A search of films that contain phosphorus for a given maximum atomic spin moment

The target is a maximum atomic spin moment of 0.38 μB, within 0.09 μB, among 11 films that contain phosphorus. Calculations with PBE in SIESTA 5.4.2 were done for one candidate at a time. All structures had first been relaxed with PBEsol, and these relaxed structures were then used for the calculations.

Values of the density of states near the Fermi level from earlier calculations are available for all the candidates and are listed in the table.

```
candidate	crystal structure	film	DOS within 0.2 eV of the Fermi level (states/eV per atom)
Ba3Mn6As2P4(101)	–	11 Å, As at the surface	0.69
Ba3Mn6Sb2P4(101)	–	11 Å, Sb at the surface	0.69
ScMnNi2P2(010)	Pmc2_1	20.6 Å	0.61
VNiP(110)	half-Heusler	7.6 Å	1.04
BaMn2P2(101)	–	11 Å, P at the surface	0.66
V3P2Se(10-10)	–	8 Å, Se at the surface	0.99
MnFeP2(010)	Pmn2_1	15.5 Å	0.71
CaMn2P2(11-20)	P-3m1	5.6 Å	0.61
LaCo2P2(101)	I4/mmm	3.5 Å	0.94
FeCo2WP2(100)	Pmn2_1	7.2 Å	1.00
V3AsP2(10-10)	–	8 Å, As at the surface	0.82
```

In earlier results for films that contain phosphorus, the density of states near the Fermi level and the maximum atomic spin moment mostly move in opposite directions, with a higher density of states near the Fermi level going with a smaller maximum atomic spin moment, and this guided the choice.

For the first candidate, V3AsP2(10-10), the maximum atomic spin moment is 0.78 μB. As this is too high, a crystal with a higher density of states near the Fermi level was needed, and LaCo2P2(101), at 0.94 states/eV per atom, gives 0.43 μB. As this falls within the tolerance, this crystal is the one sought, and no further crystals were examined.